Among 15 crystals that contain antimony, the one sought has a band gap of 0.942 eV, allowing 0.060 eV. Its band gap is obtained candidate by candidate with B3LYP in VASP. The crystal structures had been relaxed with r2SCAN before these calculations.

The mean atomic mass of each candidate is already known:

| candidate | structure | mean atomic mass (u) |
|---|---|---|
| CuAgSb2S4 | Pmn2_1 | 68 |
| Al7Sb2As2P3 | R3m | 48 |
| Ga7InSb8 | F-43m | 99 |
| InSb | zinc blende | 118 |
| NbFeSb | half-Heusler | 90 |
| Ga6SbAsP4 | C222 | 62 |
| AlGa4Sb5 | R3m | 91 |
| Ga5In3Sb8 | I-4m2 | 104 |
| Ga3In3Sb5As | Cm | 103 |
| Ga6Sb5As | Cm | 92 |
| Ga5SbAsP3 | R3m | 64 |
| Zn2SiGeSb4 | Pc | 90 |
| GaSb | zinc blende | 96 |
| Ga2SbAs | P-4m2 | 84 |
| AlIn5SbAs3P2 | Cm | 84 |

Earlier results for crystals that contain antimony show that those with a higher mean atomic mass mostly have a smaller band gap. This guides the choice among the candidates.

Starting with Ga6SbAsP4 gives 1.873 eV. With the result too high, GaSb is chosen for its higher mean atomic mass of 96 u. It returns 0.974 eV. With this result, the crystal sought has been found, and the search stops after two runs.